Worked exercise: searching films that contain sulfur for a given ionisation energy

Problem: among 14 films that contain sulfur, find one with an ionisation energy within 0.1 eV of 5.1 eV. Method: r2SCAN, in VASP 6.6.1, calculating one candidate after another.

The table below lists the mean nearest-neighbour distance for each candidate, taken from earlier calculations.

| candidate | crystal structure | film | mean nearest-neighbour distance (Å) |
|---|---|---|---|
| CsGaS2(001) | C2/c | 5.5 Å | 2.5115 |
| InCd2CuS4(100) | I-42m | 14.1 Å | 2.3927 |
| PbSO3(010) | P2_1/m | 5.4 Å | 1.6953 |
| ZnHgS2(11-20) | R3m | 5.9 Å | 2.3275 |
| ZrSeS(110) | Imma | 10.7 Å | 2.5248 |
| Cd2HgTeS2(11-20) | P3m1 | 6.4 Å | 2.5575 |
| Zn3SeS2(11-20) | P3m1 | 5.8 Å | 2.2971 |
| SrS(110) | rock salt | 8.5 Å | 2.8936 |
| BaSnS2(010) | P2_1/c | 12.1 Å | 2.6930 |
| Li2S(111) | antifluorite | 6.6 Å | 2.4266 |
| HgS(10-10) | wurtzite | 14.4 Å | 2.5170 |
| SrSO3(010) | P2_1/m | 5.3 Å | 1.7195 |
| CdZnS2(110) | I-42d | 4.0 Å | 2.3061 |
| Zn2BeSeS2(11-20) | P3m1 | 3.7 Å | 2.1572 |

Earlier calculations on films that contain sulfur show that the ionisation energy mostly decreases as the mean nearest-neighbour distance increases. This rule, which we apply only to films that contain sulfur, guides the choice. The first candidate is BaSnS2(010), and its ionisation energy comes out as 4.0 eV. Since the value is too low, we look for a smaller mean nearest-neighbour distance. Zn3SeS2(11-20), at 2.2971 Å, gives 6.1 eV. Drawing a straight line through the last two points, we expect the target near a mean nearest-neighbour distance of 2.4856 Å. The closest remaining candidate is CsGaS2(001), at 2.5115 Å, which yields 5.0 eV. We have found the crystal we were looking for, which ends the search.